Question: for which biaxial strain in the (0001) plane is the minimum direct gap of Bi3SbTe6 (R3m) equal to 0.263 eV, within 0.009 eV? I settle it with calculations at the PBE+D3(BJ) level in VASP. For the calculations, I am limited to -2.4, -1.6, -0.8 and 0 %.

Starting at 0 %, I get 0.163 eV.

I began with the setting at the end of the range. The value there is too low, so the remaining candidates all lie on one side, and I continue with -1.6 %, which gives 0.245 eV.

The result improved but is not there yet, so I continue in the same direction to -2.4 %, finding 0.289 eV.

The target of 0.263 eV lies between the results for -2.4 % and -1.6 %, which are neighbouring settings, but neither result is within the tolerance. The closest is -1.6 %, with 0.245 eV. A straight line between the two results reaches the target at about -1.93 %.